This section determines, by CHGNet 0.3.0 calculations in the chgnet package, the pressure for which the lattice parameter b of MnFeNi3Pd3 (Pmmm) is 3.7434 Å, within 0.0020 Å. Results may be obtained at 0, 1.5, 3 and 4.5 GPa, but not at intermediate or other settings.

Starting at 0 GPa, the calculation gives 3.7809 Å. At this stage the result was too high. It is known that pressure usually shortens the lattice parameters. Accordingly, the search moved to 1.5 GPa, where the calculated value was 3.7668 Å. Drawing a straight line through the two latest results gives about 4.0 GPa for the target. The run is made at 4.5 GPa, the nearest available setting, and yields 3.7429 Å. This satisfies the tolerance. In total the search comprised three runs.